The question is which share of Si replaced by In brings the lattice parameter c of Ni3PdSi4 (Pm) to 5.935 Å, within 0.010 Å. Calculations with PBEsol in VASP answer it. The available settings are 0, 6.25, 12.5 and 25 %. No others can be run.

The search starts at 12.5 %. The result is 5.901 Å. Too low. A probe at 25 % is needed to find the direction. It yields 5.932 Å. This is close enough to 5.935 Å. The search is complete.